## Lattice parameter b of ZrSeS (single layer) as a function of share of Se replaced by Te

Problem: at which share of Se replaced by Te does the lattice parameter b of ZrSeS (single layer) reach 6.379 Å, within 0.005 Å? Calculations with PBEsol in Quantum ESPRESSO 7.5 answer this. The set of settings for which results can be obtained is limited to 0, 25, 50 and 75 %.

A first calculation at 75 % returns 6.479 Å. The first run used a setting at one end of the range, and its value was too high. Only settings on one side remain, so the next run uses 50 %. It gives 6.445 Å. A line through the last two points meets the target at about 1 %. The run at 0 %, the nearest setting, yields 6.378 Å. The deviation from the target 6.379 Å is within the tolerance. The search ends here.